Finding the strain along [0001] under uniaxial stress that gives MgZnO2 (P3m1) a target transverse strain

We ask at which strain along [0001] under uniaxial stress the transverse strain of MgZnO2 (P3m1) reaches 0.3 %, within 0.1 %. We answer this with PBEsol calculations in VASP 6.6.1. Calculations are available only at -1.5, -0.75, +0.75 and +1.5 %.

We start at +0.75 %. This gives -0.2 %. The current result is too low. It is known that a crystal that is stretched in one direction usually shrinks across it. This points to -1.5 %, which yields 0.5 %. The last two runs define a straight line. This line meets the target at about -0.86 %. We use -0.75 %, the nearest available setting, and obtain 0.2 %. The target, 0.3 %, is thus met within the tolerance. In total the search took three runs.